### Which of the crystals of space group P3m1 meets a set minimum optical phonon frequency

Among 10 crystals of space group P3m1, one with a minimum optical phonon frequency of 58.0 cm⁻¹, within 1.0 cm⁻¹, was sought. Candidates were calculated one after another with PBE+D3(BJ) in VASP. Values of bulk modulus for all candidates were available from earlier calculations and are tabulated below.

```
candidate  bulk modulus (GPa)
LaInTe3                 31.36
HfTiSe3S                38.20
AlGaSeS                 33.10
Al2SeS                  32.59
GaTlSeS                 29.47
ZnCdNCl                 45.65
ZnCdAsI                 30.68
Hf3Se5S                 37.66
ScInO3                 104.68
TiSnSeS3                39.11
```

Among crystals of space group P3m1, a higher bulk modulus had mostly gone with a higher minimum optical phonon frequency in earlier results. The search used this as a guide, within crystals of space group P3m1 only.

1. Candidate 1, HfTiSe3S, gave a minimum optical phonon frequency of 32.5 cm⁻¹.
2. Too low. A higher bulk modulus was sought, and ZnCdNCl, at 45.65 GPa, gave 57.6 cm⁻¹.

The match was found here, after two runs.